At which biaxial strain in its plane does the mean nearest-neighbour distance of TaTe2 (single layer) come to 2.81 Å, within 0.01 Å? This is determined with LDA in VASP. Calculations are available for 0, +1.5, +3 and +4.5 % only.

At 0 %, the first run yields 2.77 Å. It is known that stretching a crystal usually moves its atoms apart. As the current value is too low, +3 % is run next and gives 2.79 Å. The last step went the right way but not far enough, so +4.5 %, further on, is tried next. It gives 2.81 Å. This result lies within the tolerance, so no further runs are made.